I sought the pressure at which the density of Ta3As5 (Pmmm) reaches 11.570 g/cm³ within 0.040 g/cm³, using PBEsol calculations in CP2K. Calculations can be carried out only at the following settings: 0, 4, 8 and 12 GPa.

I began at 8 GPa and obtained 11.838 g/cm³.

The value obtained so far was too high. Since pressure raises the density, I chose 4 GPa as the next setting, which gave 11.573 g/cm³.

This is close enough to 11.570 g/cm³ to fall within the tolerance, so no further runs were needed.